The goal is a volume per atom of 11.14 Å³ for ZrNbO4 (P-4m2), within 0.01 Å³. We change the biaxial strain in the (110) plane and calculate the volume per atom with PBE, using Quantum ESPRESSO 7.5. Only the settings -1.5, -1, -0.5 and 0 % can be used for the runs.

The first run is at −1 %. It gives 10.98 Å³.

With 0 % we get 11.14 Å³. We chose this setting because the last value was too low and stretching a crystal usually gives it more volume.

We are close enough to 11.14 Å³ now, so we stop. In total we made two runs.